Sought: a crystal among 11 crystals that contain tantalum whose mean nearest-neighbour distance is 2.83 Å, within 0.03 Å. The mean nearest-neighbour distance is obtained with PBE in Quantum ESPRESSO, for one candidate at a time. The following table gives the known mean atomic mass of each candidate.

```json
[
  {"candidate": "TaNb4N5", "structure": "P-6m2", "mean atomic mass (u)": 62.26},
  {"candidate": "TaNbCo2", "structure": "P4/mmm", "mean atomic mass (u)": 97.93},
  {"candidate": "ZrHfTaO6", "structure": "P3m1", "mean atomic mass (u)": 60.74},
  {"candidate": "Cs4TaBiBr12", "structure": "P-3m1", "mean atomic mass (u)": 104.47},
  {"candidate": "Ta5W3", "structure": "Im-3m", "mean atomic mass (u)": 182.03},
  {"candidate": "Hf2Ta3MoC6", "structure": "Cm", "mean atomic mass (u)": 88.99},
  {"candidate": "CaTaO3", "structure": "cubic perovskite", "mean atomic mass (u)": 53.80},
  {"candidate": "TaVN", "structure": "P4/nmm", "mean atomic mass (u)": 81.97},
  {"candidate": "Ta3Sb", "structure": "Pm-3n", "mean atomic mass (u)": 166.15},
  {"candidate": "TaCo2Ag", "structure": "P4/mmm", "mean atomic mass (u)": 101.67},
  {"candidate": "TaMoSi2Ge2", "structure": "I4_1md", "mean atomic mass (u)": 79.72}
]
```

For crystals that contain tantalum, earlier results indicate that the mean atomic mass and the mean nearest-neighbour distance mostly rise together. Candidates were therefore chosen on this basis.

First, TaNb4N5 is calculated, giving a mean nearest-neighbour distance of 2.23 Å.

With the result too low, Ta3Sb is taken next, as its mean atomic mass of 166.15 u is higher. It gives 2.73 Å.

The last value lies below the target. Moving to a higher mean atomic mass, Ta5W3 (182.03 u) is calculated, and 2.82 Å is obtained.

The target of 2.83 Å is matched within the tolerance by this crystal, and the search was closed after three runs.